Tuning the volume per atom of BaSrZrTiO6 (F-43m) by biaxial strain in the (001) plane

The biaxial strain in the (001) plane giving BaSrZrTiO6 (F-43m) a volume per atom of 13.76 Å³ (within 0.04 Å³) is sought. Each run uses MACE-MPA-0 in MACE. Runs are available only at -2, -1, 0, +1 and +2 %.

Start at +2 %. Result: 14.22 Å³. The result is too high, and stretching a crystal usually gives it more volume. That points to 0 %, which was run next and gives 13.84 Å³.

Continue further, to -2 %: 13.48 Å³. Target lies between the results at -2 % and 0 %. Next run at -1 %: 13.66 Å³. Between -1 % and 0 %, which are neighbours among the available settings, the result passes 13.76 Å³, but neither run is within tolerance. Best available: 0 %, 13.84 Å³. Estimated crossing by linear interpolation: about -0.4 %.